### Searching crystals of four elements for a target volume per atom

Below, 10 crystals of four elements are examined one at a time until one has a volume per atom within 0.70 Å³ of 14.66 Å³. Each volume per atom is calculated with PBE in VASP 6.6.1.

Each candidate's mean atomic mass is known in advance and appears in the table below.

```
candidate,mean atomic mass (u)
V7Co6B2C6 (P6/m),38
La4MgS6O (P6_3mc),66
ZrHfTi2Re8 (P3m1),155
Zn5PbSe3S3 (P3m1),72
ScGa3In2N6 (Pm),47
PdPt3BiSb7 (R3),146
In3Ag2Au9Pd (P3m1),163
ZrV4Ni5Sn5 (R3m),79
Na2CuAgI4 (P-42m),91
AlGa3InSb5 (R3m),96
```

Earlier results for crystals of four elements show that those with a higher mean atomic mass mostly have a larger volume per atom. This guides the choice of the next candidate.

The first candidate is La4MgS6O, whose volume per atom comes out at 22.47 Å³. The result lies above the target, so the search moves to a lower mean atomic mass. V7Co6B2C6, at 38 u, gives 9.72 Å³. Drawing a straight line through the last two results, we expect the target near a mean atomic mass of 49 u. ScGa3In2N6, with 47 u, is the nearest remaining candidate and gives 13.67 Å³. The search ends here without a match. Judging by the results so far and the rule that guided the search, the crystal we are looking for should have a mean atomic mass between 47 u and 66 u, but none of the candidates not yet computed falls in that range. The closest result came from ScGa3In2N6, at 13.67 Å³.